At which biaxial strain in the (0001) plane does the volume per atom of In2SeS (P-6m2) come to 28.378 Å³, within 0.070 Å³? This was answered with r2SCAN+D3(BJ) calculations in VASP. Runs were possible only at -2, -1, 0, +1 and +2 %.

At 0 %, the first run gave 28.044 Å³.
The value so far was too low. Since stretching a crystal usually gives it more volume, the next run used +1 %, which gave 28.401 Å³.
This was within the tolerance, and the search for 28.378 Å³ ended after two runs.